Target: minimum direct gap of CdSi2SnO7 (C2) equal to 2.88 eV, tolerance 0.01 eV. Variable: biaxial strain in the (001) plane. Method: PBE. Program: VASP 6.6.1. Runs are available only at the following settings: -1.5, -0.75, 0, +0.75 and +1.5 %.

At -1.5 %, the calculated value is 2.90 eV.
First run: boundary setting, value too high. Consequently only one direction is open. The next run, with -0.75 %, returns 2.84 eV.
Between -1.5 % and -0.75 %, two neighbouring settings, the computed value passes through the target of 2.88 eV. Neither run lies within the tolerance, however. The nearest value, 2.90 eV, belongs to -1.5 %. A linear fit through both results reaches the target at about -1.25 %.